## Finding the strain along [001] under uniaxial stress that gives Ti3AlN (Pm-3m) its wanted mean nearest-neighbour distance

Calculations with PBEsol in SIESTA tell us at which strain along [001] under uniaxial stress the mean nearest-neighbour distance of Ti3AlN (Pm-3m) equals 2.2085 Å within 0.0004 Å. Only the settings 0, +1.2, +2.4 and +3.6 % are available for a run, and the search stays within them.

We start at 0 % and obtain 2.2174 Å. The search starts at the end of the available range, but the value there is too high. As a result, every remaining candidate lies on one side, and +2.4 % comes next. It yields 2.2111 Å.

The last two runs, joined by a straight line, point to about +3.4 %. At +3.6 %, the nearest available setting, we find 2.2085 Å. The search ends here, since the result matches 2.2085 Å within the tolerance.

The next table sums up the runs in the order in which the text describes them.

```
strain (%)  mean nearest-neighbour distance (Å)
0                                        2.2174
2.4                                      2.2111
3.6                                      2.2085
```